Among 13 crystals of three elements, we look for one whose density equals 6.738 g/cm³, within 0.200 g/cm³, calculating one candidate after another with PBE in GPAW. The following table gives the mean atomic mass of the candidates, known before the search.

```json
[
  {"candidate": "Ge2SnPb3", "structure": "P3m1", "mean atomic mass (u)": 147.6},
  {"candidate": "ScGaO3", "structure": "R3m", "mean atomic mass (u)": 32.5},
  {"candidate": "Al3Co2Ir", "structure": "P4/mmm", "mean atomic mass (u)": 65.2},
  {"candidate": "CuAuI2", "structure": "P3m1", "mean atomic mass (u)": 128.6},
  {"candidate": "Al3NiRu2", "structure": "P-3m1", "mean atomic mass (u)": 57.0},
  {"candidate": "Ta2VSi6", "structure": "C222", "mean atomic mass (u)": 64.6},
  {"candidate": "CuAu2Ge3", "structure": "P-3m1", "mean atomic mass (u)": 112.6},
  {"candidate": "WSi2C3", "structure": "Imm2", "mean atomic mass (u)": 46.0},
  {"candidate": "CdTiO3", "structure": "R3c", "mean atomic mass (u)": 41.7},
  {"candidate": "Cu3Au3Sn2", "structure": "R-3m", "mean atomic mass (u)": 127.4},
  {"candidate": "BaCr2As2", "structure": "I4/mmm", "mean atomic mass (u)": 78.2},
  {"candidate": "LiAuSn", "structure": "P6_3/mmc", "mean atomic mass (u)": 107.5},
  {"candidate": "V6GeSn", "structure": "Pm-3", "mean atomic mass (u)": 62.1}
]
```

For crystals of three elements, earlier results indicate that the mean atomic mass and the density mostly rise together. The search therefore picks candidates by their mean atomic mass.

We start with V6GeSn, which gives 7.135 g/cm³. The result lies above the target. We move to a lower mean atomic mass and take Al3NiRu2 (57.0 u), which yields 7.230 g/cm³. The result for Al3NiRu2 moves away from the target, against the rule of thumb, so the mean atomic mass does not decide the outcome alone. The search continues. Since the value is too high, the next choice is WSi2C3, with a lower mean atomic mass of 46.0 u. The calculation returns 6.699 g/cm³. This crystal is the one the search looks for, so the search ends here.